The question is which of 11 crystals that contain nickel has a volume per atom of 12.39 Å³, within 0.40 Å³. I answer it by calculating the candidates one after another with PBE in VASP. The mean atomic mass of each candidate is already known and is listed below.

```
candidate     structure  mean atomic mass (u)
Ca3Ni3Cu5Sn4     P6_3mc                    73
Al3GaFeNi3         P4mm                    48
ZnCo2Ni2Sn11       P2/m                   100
NiRu4Si10          I4/m                    50
NiPt3Si4             Pm                    95
Ni2SiGe          P2_1/m                    55
Ni5Te8            P-3m1                   101
Co4Ni2W6C         Fd-3m                   113
MnCoNiRu           Pmmm                    68
Ho2NiAs2       P6_3/mmc                   108
NiSbO3             P4mm                    46
```

Among crystals that contain nickel, earlier results show that a higher mean atomic mass mostly goes with a larger volume per atom. I let this guide which candidate to try.

First I calculated Ho2NiAs2, and the volume per atom is 20.48 Å³. The value is above the target. I therefore chose Ni2SiGe, with its lower mean atomic mass of 55 u, and got 12.99 Å³. A straight line through the last two results puts the target at a mean atomic mass of about 51 u. Of the remaining candidates, NiRu4Si10 comes nearest (50 u), and it gives 14.25 Å³. The result for NiRu4Si10 moved away from the target, against the rule of thumb, so the mean atomic mass is not all that counts. I continue the search. Since the result is too high, I moved to NiSbO3, whose mean atomic mass is lower at 46 u. The result is 11.53 Å³. The value is below the target. I therefore chose Al3GaFeNi3, with its higher mean atomic mass of 48 u, and got 12.10 Å³. This is the crystal I was looking for, so the search ends after five runs.